In this exercise we search among 8 crystals of space group P-6c2 for one whose lattice parameter a is 7.00 Å within 0.02 Å. Each candidate is calculated in turn with PBE+U in VASP 6.6.1.

Each candidate is listed below together with its mean atomic mass, which is known beforehand.

| candidate | mean atomic mass (u) |
|---|---|
| BaMnGe3O9 | 39.58 |
| CsMnBe3F9 | 27.56 |
| KMnAs3O9 | 33.06 |
| CsVSi3O9 | 29.44 |
| Gd5Pb3C | 157.76 |
| Be3TlNiF9 | 32.94 |
| RbBe3CoF9 | 24.46 |
| TaCr3TlO9 | 48.95 |

Earlier results for crystals of space group P-6c2 show that those with a higher mean atomic mass mostly have a larger lattice parameter a, and we use this to guide the choice among the candidates.

First we calculate KMnAs3O9 and obtain a lattice parameter a of 7.11 Å. The value lies above the target, so the next candidate should have a lower mean atomic mass. We take CsMnBe3F9, with 27.56 u, and obtain 7.00 Å. We have therefore found the crystal we were looking for, after two runs in total.